Which biaxial strain in the (001) plane gives Mo5B6 (Cmmm) a mean nearest-neighbour distance of 2.074 Å, within 0.003 Å? We find out by calculation with PBEsol in the unnamed code. Only the settings -3, -1.5, 0, +1.5 and +3 % are open to us.

At 0 %, the first run yields 2.039 Å. So far the value is too low. We know that stretching a crystal usually moves its atoms apart. The search therefore moves to +1.5 %. The result is 2.056 Å. The last two runs define a straight line. That line hits the target at roughly +3.1 %. The run at +3 %, the nearest setting, gives 2.072 Å. This falls within the tolerance. No further runs are needed.

Here is the full list of runs, in the order in which they were made.

| strain (%) | mean nearest-neighbour distance (Å) |
|---|---|
| 0 | 2.039 |
| 1.5 | 2.056 |
| 3 | 2.072 |